There are 15 crystals of two elements to choose from, and the target is a mean nearest-neighbour distance of 2.5859 Å, within 0.0300 Å. Each candidate gets its own rVV10 calculation in VASP.

Already on hand for all candidates is the mean atomic mass, given below.

| candidate | mean atomic mass (u) |
|---|---|
| Sn2Te (P2_1/m) | 121.7 |
| ReW2 (Fmmm) | 184.6 |
| SnO (P4/nmm) | 67.4 |
| V3Ir (Pm-3n) | 86.3 |
| CdI2 (R-3m) | 122.1 |
| SnS (Pnma) | 75.4 |
| NbN (NiAs type) | 53.5 |
| RhRu11 (Pmm2) | 101.2 |
| Mn3Pt (Cu3Au type) | 90.0 |
| LaN (rock salt) | 76.5 |
| Sb3As (Cm) | 110.1 |
| Nb2O5 (C2/m) | 38.0 |
| Al2Cu (Immm) | 39.2 |
| ZrSe2 (CdI2 type) | 83.1 |
| FeI2 (CdI2 type) | 103.2 |

Among crystals of two elements, a higher mean atomic mass has mostly gone together with a larger mean nearest-neighbour distance in earlier results, and that pattern guides the search. The search starts with V3Ir, which gives 2.4776 Å. Below the target, then. Next in line is RhRu11, chosen for its higher mean atomic mass of 101.2 u, and it gives 2.6703 Å. A straight line through the last two results puts the target at a mean atomic mass of about 94.7 u. Of the candidates left, Mn3Pt comes nearest (90.0 u), and it gives 2.5941 Å. This crystal fits, and the search ends here.